### Mean nearest-neighbour distance of HgTe (zinc blende) as a function of biaxial strain in the (001) plane

Calculations with LDA in CP2K 2026.2 are used to find the biaxial strain in the (001) plane that gives HgTe (zinc blende) a mean nearest-neighbour distance of 2.7886 Å, with a tolerance of 0.0010 Å. Runs are available at -4.5, -3, -1.5 and 0 % and at no intermediate or further settings.

At -4.5 %, the first calculation gives 2.7816 Å. It is known that stretching a crystal usually moves its atoms apart. With the current value too low, this points to -1.5 % as the next setting. The run gave 2.7960 Å. A linear estimate from the last two results gives about -3.0 %. The closest setting that can be used is -3 %, and it gives 2.7885 Å. This meets the target within the tolerance. The search stops here, with three runs made in total.